# Screening crystals that contain cadmium for a target minimum direct gap

In this protocol the minimum direct gap of 10 crystals that contain cadmium is calculated one crystal after the other with PW91 in GPAW 26.7.0 until one of them reaches 1.00 eV within 0.03 eV. All calculations start from crystal structures that had been relaxed beforehand with PBE.

The following table lists the mean atomic mass of each candidate, which is already known.

```json
[
  {"candidate": "CsCdF3", "structure": "cubic perovskite", "mean atomic mass (u)": 60},
  {"candidate": "ZnCd2Te3", "structure": "P3m1", "mean atomic mass (u)": 112},
  {"candidate": "Cd3SeS2", "structure": "P3m1", "mean atomic mass (u)": 80},
  {"candidate": "CdS", "structure": "zinc blende", "mean atomic mass (u)": 72},
  {"candidate": "ZrCdSeC", "structure": "P3m1", "mean atomic mass (u)": 74},
  {"candidate": "ZnCd3S4", "structure": "Cm", "mean atomic mass (u)": 66},
  {"candidate": "Cd5Te3Se2", "structure": "Cm", "mean atomic mass (u)": 110},
  {"candidate": "CdS", "structure": "wurtzite", "mean atomic mass (u)": 72},
  {"candidate": "Cd2TeS", "structure": "Cm", "mean atomic mass (u)": 96},
  {"candidate": "ZnCd3Te4", "structure": "Cm", "mean atomic mass (u)": 114}
]
```

The choice of candidate follows a trend seen in earlier results for crystals that contain cadmium: where the mean atomic mass is higher, the minimum direct gap is mostly smaller.

We begin with ZnCd2Te3, and the calculation gives 0.55 eV. This is too low, so the next candidate should have a lower mean atomic mass. We choose Cd5Te3Se2, whose mean atomic mass is 110 u, and obtain 0.36 eV. With Cd5Te3Se2 the value moved in the wrong direction, so the mean atomic mass alone does not decide the result. Nevertheless, the search is continued. Since the result lies below the target, we turn to a crystal with a lower mean atomic mass, namely Cd2TeS at 96 u. It gives 0.41 eV. The result is below the target, so we continue with Cd3SeS2, a candidate with a lower mean atomic mass (80 u), and obtain 0.56 eV. Because the last result is too low, we move to CdS (zinc blende), whose mean atomic mass of 72 u is lower. The calculation yields 1.01 eV. Since the value falls inside the tolerance, the search ends here with this crystal as the one sought.